Our target is a density of 6.524 g/cm³ for GaGe2SbTe5 (P3m1), within 0.020 g/cm³. We vary the biaxial strain in the (0001) plane and calculate each setting with rev-vdW-DF2 in VASP 6.6.1. The answer has to come from a fixed set of settings, because runs are possible only at -4.5, -3, -1.5 and 0 %.

We begin at −4.5 %, which gives 6.639 g/cm³.

So far the result is too high. We know that stretching a crystal usually lowers its density. This points us to −1.5 %, and the run there gives 6.425 g/cm³.

If we draw a straight line through the last two results, it hits the target near −2.9 %. At −3 %, the nearest setting, we obtain 6.532 g/cm³.

This is within the tolerance, so the search stops here.